**Matching a wanted density in AlGaBiSb (P3m1) by changing the biaxial strain in the (0001) plane**

The question is at which biaxial strain in the (0001) plane the density of AlGaBiSb (P3m1) reaches 5.672 g/cm³, within 0.010 g/cm³. I answer it with PBE calculations in VASP. The available runs cover -1.5, -0.75, 0, +0.75 and +1.5 %, with nothing in between.

At 0 %, the first run comes out at 5.600 g/cm³. At this point the result is too low, and stretching a crystal usually lowers its density. That points to −0.75 %, and the run there gives 5.668 g/cm³. This lies within the tolerance, so I stop the search.